The density of EuTiO3 (cubic perovskite) should reach 7.461 g/cm³, within 0.020 g/cm³. The pressure needed for this is found by PBEsol calculations in VASP 6.6.1. Calculations are available only at 0, 3, 6, 9 and 12 GPa.

At 0 GPa, the first run yields 7.053 g/cm³. As the value is too low and pressure raises the density, the next run uses 6 GPa. The result is 7.260 g/cm³.

A straight line through the two latest results meets the target near 11.8 GPa, so 12 GPa is run next. It gives 7.451 g/cm³. This satisfies the target within tolerance, and the search ends.

All runs described above, in the order performed:

| pressure (GPa) | density (g/cm³) |
|---|---|
| 0 | 7.053 |
| 6 | 7.260 |
| 12 | 7.451 |